Locating the strain along [100] under uniaxial stress at which Mg5ZnO6 (C2/m) attains a required minimum direct gap

To identify the strain along [100] under uniaxial stress giving a minimum direct gap of 3.87 eV (tolerance 0.01 eV) for Mg5ZnO6 (C2/m), we performed PBEsol calculations in VASP 6.6.1 at several settings. Runs are available at -3.6, -2.4, -1.2 and 0 % and at no other settings.

The first run, at -2.4 %, gives 3.95 eV. The value is too high. A further run at 0 % was needed to determine the direction of the trend, and gives 3.79 eV. The last two values, joined by a straight line, point to about -1.2 %. Since -1.2 % is the closest available setting, it was used next and gives 3.87 eV. As this falls within the tolerance, the search stops, having taken three runs in total.